Which of the crystals that contain antimony has the wanted density

The task here is to find, among 12 crystals that contain antimony, a crystal whose density is 3.66 g/cm³ within 0.20 g/cm³. Each candidate is calculated in turn with r2SCAN in the unnamed code.

Before the search begins, the mean atomic mass is known for all candidates. The values are listed below.

```
candidate	structure	mean atomic mass (u)
AlIn2Sb2As	Imm2	95.8
MgBiSbO6	P4_2nm	50.1
In6SbP5	P3m1	80.5
FeSbO4	I-4m2	40.3
LiTl2SbI6	Fm-3m	129.9
AlInSbP	R3m	73.6
AlGa3InSb5	R3m	96.0
InAu2Sb	P-6m2	157.6
Na3SbSe2S2	Fmm2	51.6
Ga2In5Sb7	R3m	111.8
InAuSb2	P-4m2	138.8
LuY3Ni4Sb4	P-43m	97.0
```

Among crystals that contain antimony, a higher mean atomic mass mostly goes with a higher density, as earlier results show. This tells us which candidates to try first.

For In6SbP5, the first candidate, the calculation yields 4.91 g/cm³. Since the value is too high, we choose Na3SbSe2S2, which has a lower mean atomic mass of 51.6 u. The calculation yields 3.42 g/cm³. We are below the target, so a crystal with a higher mean atomic mass comes next. For AlInSbP, with 73.6 u, the value is 4.48 g/cm³. The search ends here without a match. Taken together, the results so far and the rule that guided the search place the wanted crystal at a mean atomic mass between 51.6 u and 73.6 u. However, none of the candidates still untried falls in that interval. The nearest result came from Na3SbSe2S2, with 3.42 g/cm³.